The strain along a shortest lattice vector under uniaxial stress is varied until the electron affinity of WS2 (single layer), calculated with PBE in SIESTA, lies within 0.01 eV of 3.94 eV. The choice is limited to -0.5, 0, +0.5 and +1 %, since runs are possible only there.

A first run at 0 % yields 3.87 eV. Too low, but a single run gives no direction. A second run at +1 % gives 3.94 eV. At +1 %, with 3.94 eV, the target of 3.94 eV is met after two runs.